The goal is to find, among 12 crystals that contain strontium, one with an elastic constant C33 of 156.4 GPa ± 5.0 GPa. Each candidate is calculated with PET-OMat-S in UPET 0.3.1. Earlier calculations give the following values of mean nearest-neighbour distance for the candidates.

```
candidate      structure  mean nearest-neighbour distance (Å)
Sr2LaFeO6            R-3                                2.087
BaSrPCl           P4/mmm                                3.173
SrY2Si2             P4mm                                2.870
SrMgTeSe             R3m                                2.977
Sr2CrCuO4         P4/mmm                                2.166
Ba3Sr3Zn2N6          P-6                                2.275
SrCdGe             P-6m2                                2.952
Cs5Sr2Bi3         I4/mmm                                3.837
Sr4Al3GaSi4H4       P3m1                                2.122
SrGa2CdPd         P4/nmm                                2.770
SrNiS3          P6_3/mmc                                2.460
Sr2FeOsO6         P4/mmm                                2.131
```

Among crystals that contain strontium, a larger mean nearest-neighbour distance has mostly gone with a lower elastic constant C33 in earlier results. The search uses this to pick candidates. We start with BaSrPCl. Its elastic constant C33 comes out as 85.6 GPa. Too low. The next candidate, SrNiS3, has a smaller mean nearest-neighbour distance of 2.460 Å and gives 87.3 GPa. Below the target, so the search turns to a smaller mean nearest-neighbour distance. Sr2LaFeO6, at 2.087 Å, yields 165.8 GPa. From a linear estimate, the target lies at a mean nearest-neighbour distance of about 2.132 Å. Among the candidates left, Sr2FeOsO6 is closest with 2.131 Å, giving 253.9 GPa. Contrary to the rule of thumb, Sr2FeOsO6 moved the result away from the target. The mean nearest-neighbour distance alone does not decide. Since the value is too high, we choose Ba3Sr3Zn2N6, whose mean nearest-neighbour distance is larger at 2.275 Å. The result is 104.1 GPa. A straight line through the last two results puts the target at a mean nearest-neighbour distance of about 2.225 Å. Of the remaining candidates, Sr2CrCuO4 comes nearest (2.166 Å) and gives 153.7 GPa. The search therefore ends here, with this crystal as the one sought.